**Finding the strain along [111] under uniaxial stress that gives Cs2SiF6 (Fm-3m) a target volume per atom**

We look for the strain along [111] under uniaxial stress at which Cs2SiF6 (Fm-3m) has a volume per atom of 19.45 Å³, within 0.01 Å³, and run PET-MAD-S 1.6 calculations in UPET to find it. A run is possible at -2, -1, 0, +1 and +2 %, and at no setting in between or beyond.

We start at 0 % and obtain 19.47 Å³. So far the result is too high. Because stretching a crystal usually gives it more volume, the next run uses -2 % and obtains 19.32 Å³. With the target between the values at -2 % and 0 %, we try -1 % next. It gives 19.41 Å³. No setting meets the target. The results at -1 % and 0 %, two neighbouring settings, bracket 19.45 Å³, but neither lies within the tolerance. The closest is 0 %, with 19.47 Å³, and a straight line between the two results reaches the target at about -0.3 %.